At which pressure does the band gap of TiS2 (I-42d) reach 1.487 eV, within 0.010 eV? Calculations with r2SCAN in Quantum ESPRESSO answer this. All structures had first been relaxed with PBEsol. Runs could be performed at 0, 0.5, 1 and 1.5 GPa and at no other settings.

A first calculation at 0 GPa gives 1.683 eV. With the first run placed at the extreme end of the range and its result too high, the search could only move in one direction. 0.5 GPa was therefore tried next, giving 1.598 eV. Drawing a straight line through the last two results puts the target near 1.15 GPa, so the next run is at 1 GPa, the closest setting available. It gives 1.536 eV. The last two runs, joined by a straight line, point to about 1.40 GPa. The closest available setting, 1.5 GPa, gives 1.482 eV. That result is within the tolerance, and no further runs were needed.